We are looking for a crystal among 9 crystals that contain oxygen with a maximum zone-centre phonon frequency without LO shift of 519.37 cm⁻¹, give or take 10.00 cm⁻¹. Each candidate is calculated in turn with PBE in Quantum ESPRESSO.

Here are the candidates with their known mean atomic mass:

| candidate | mean atomic mass (u) |
|---|---|
| TiO2 (Pa-3) | 26.6 |
| AlGaIn2O4 (P-3m1) | 48.8 |
| CdTiO3 (R-3) | 41.7 |
| TiC3O8 (C2/m) | 17.7 |
| Y2O3 (P-3m1) | 45.2 |
| BeO (zinc blende) | 12.5 |
| Ag2O (Pn-3m) | 77.2 |
| Sr2TiPbO6 (Fm-3m) | 52.6 |
| PbTiO3 (cubic perovskite) | 60.6 |

Among crystals that contain oxygen, a higher mean atomic mass has mostly gone together with a lower maximum zone-centre phonon frequency without LO shift in earlier results, which helps guide the choice here.

1. Our first calculation is for Sr2TiPbO6. The result is 760.23 cm⁻¹.
2. To bring the value down, we choose a crystal with a higher mean atomic mass, namely Ag2O (77.2 u). The result is 519.93 cm⁻¹.

This is close enough to the target of 519.37 cm⁻¹, so the search ends with this crystal after two runs.